Which biaxial strain in the (100) plane gives BaSn2PbO6 (Amm2) a density of 8.251 g/cm³, within 0.030 g/cm³? We find out by calculation with PBEsol in ABINIT. Only the settings -4.5, -3, -1.5 and 0 % are open to us.

The starting point is 0 %. There the value is 8.062 g/cm³. So far the value is too low. We know that stretching a crystal usually lowers its density. The search therefore moves to −3 %. The result is 8.405 g/cm³. A linear estimate from the last two runs points to about −1.7 %. The closest setting we can use is −1.5 %. The result there is 8.233 g/cm³. This meets the target within the tolerance. The search took three runs.

The table lists every run described above, in the order in which it was made.

```json
[
  {"strain (%)": 0, "density (g/cm³)": 8.062},
  {"strain (%)": -3, "density (g/cm³)": 8.405},
  {"strain (%)": -1.5, "density (g/cm³)": 8.233}
]
```